### Which biaxial strain in the (0001) plane gives Si3Ge6Sn5 (R3m) the wanted volume per atom

Runs with PBEsol in SIESTA 5.4.2 determine at which biaxial strain in the (0001) plane the volume per atom of Si3Ge6Sn5 (R3m) equals 26.366 Å³, within 0.040 Å³. The search is limited to the settings -1.5, -1, -0.5 and 0 %.

The first run, at -1 %, gives 26.285 Å³.

The current result is too low, and stretching a crystal usually gives it more volume. The next run therefore uses -0.5 % and yields 26.489 Å³.

The target of 26.366 Å³ lies between the results for -1 % and -0.5 %, which are neighbouring settings, but neither result falls within the tolerance. The closest is -1 %, with 26.285 Å³. A straight line between the two results reaches the target at about -0.80 %.